### Tuning the lattice parameter a of Na3CuI4 (R-3m) by pressure

At which pressure does the lattice parameter a of Na3CuI4 (R-3m) come to 4.393 Å? The tolerance is 0.006 Å. Runs are done with PBE in VASP. Calculations can be done for 0, 0.5, 1, 1.5 and 2 GPa and for no other settings.

The search starts at 0 GPa, which gives 4.428 Å. The result is too high. From physics, pressure usually shortens the lattice parameters. That points to 1 GPa as the next setting. 1 GPa gives 4.364 Å. Drawing a straight line through the two latest runs points to about 0.55 GPa. So the next run is at 0.5 GPa, which gives 4.393 Å. This is within the tolerance. The search ends here.